In this example we have 9 crystals of space group Immm that contain nitrogen and want to find one whose longitudinal speed of sound is 6.098 km/s, within 0.100 km/s. The longitudinal speed of sound is calculated for one candidate at a time, using PBEsol in VASP 6.6.1.

Before calculating anything, we collect the known mean atomic mass of every candidate in a table.

```
candidate  mean atomic mass (u)
AlIn2N3                    49.8
Sc4AlN5                    27.7
GaIn2N3                    56.9
Ga2InN3                    49.4
ScIn2N3                    52.8
Sc3Al2N5                   25.9
ZrNb2CN2                   52.8
Hf3BN2                     95.7
AlGa2N3                    34.7
```

To choose among the candidates, we rely on earlier results for crystals of space group Immm that contain nitrogen. In those, a higher mean atomic mass has mostly been accompanied by a lower longitudinal speed of sound.

Our first choice is GaIn2N3. Its longitudinal speed of sound turns out to be 6.411 km/s. The result is too high. Following our rule, we turn to Hf3BN2, which has a higher mean atomic mass of 95.7 u, and obtain 6.087 km/s. This crystal therefore meets the target of 6.098 km/s within the tolerance, and the search stops after two runs.